## Finding the pressure that gives P4S5 (P2_1/m) the wanted band gap

We look for the pressure that gives P4S5 (P2_1/m) a band gap of 2.19 eV, within 0.01 eV. Each run is an r2SCAN+D3(BJ) calculation in GPAW. The available settings are 0, 1, 2 and 3 GPa. No other values can be used.

The search starts at 0 GPa, with a result of 2.48 eV. The first setting was at the edge of the range. Its result is too high. The remaining settings all lie on one side of it. Next comes 2 GPa, which gives 2.28 eV.

A straight line through the last two points crosses the target near 2.9 GPa. The closest setting we can run is 3 GPa. It gives 2.19 eV. That meets the target of 2.19 eV. No more runs are needed.